### Finding a crystal with a chosen density among crystals of space group R3m that contain phosphorus

There are 9 crystals of space group R3m that contain phosphorus to choose from. We want one whose density is 4.26 g/cm³, within 0.06 g/cm³, and we calculate one candidate at a time with PBE in VASP.

Each candidate comes with a known mean atomic mass, as listed here.

```
candidate      mean atomic mass (u)
Al4In4Sb3AsP4                 70.71
BaHfBiP                      138.94
In4P3N                        70.78
Al3InP4                       39.96
In4Sb2AsP                    101.09
Ga4Sb2AsP                     78.54
Al4Sb2AsP                     57.17
Al8Bi4AsP3                    76.23
AlBSbP                        47.63
```

Earlier results for crystals of space group R3m that contain phosphorus show that those with a higher mean atomic mass mostly have a higher density. We use this to guide the choice.

The first candidate is In4P3N, which gives 4.95 g/cm³. The value is above the target. We therefore choose Al4Sb2AsP, which has a lower mean atomic mass of 57.17 u, and obtain 3.64 g/cm³. A straight line through the last two results puts the target at a mean atomic mass of about 63.61 u. Of the crystals left, Al4In4Sb3AsP4 comes nearest, with 70.71 u. It gives 4.29 g/cm³. The result lies within the tolerance, so we have found the crystal we wanted after three runs.